Goal: find, among 10 crystals that contain tellurium, a crystal whose band gap is 1.8 eV within 0.1 eV. Calculations use GLLB-SC in GPAW 26.7.0, one candidate at a time. Structures were relaxed beforehand with PBEsol.

Known mean atomic mass for all candidates:

| candidate | structure | mean atomic mass (u) |
|---|---|---|
| ZnCd2Te3 | Imm2 | 112 |
| Zn4Te2SeS | P-42m | 78 |
| GeSnTe2 | Pm | 112 |
| Pb6Te5Se | P2/m | 163 |
| Cd3TeSeS | Cm | 96 |
| Cd4TeSeS2 | I-42m | 90 |
| Cd3HgTe4 | Cm | 131 |
| CdGePbTe4 | I-4 | 129 |
| ZnCdTeSe | P3m1 | 96 |
| GeSnTe2 | Cm | 112 |

Guiding the choice: in earlier results for crystals that contain tellurium, those with a higher mean atomic mass mostly had a smaller band gap.

A first calculation on Cd4TeSeS2 returns 1.6 eV. With the value too low, Zn4Te2SeS comes next for its lower mean atomic mass of 78 u, and it gives 1.8 eV. This is the crystal we were looking for, so the search stops here.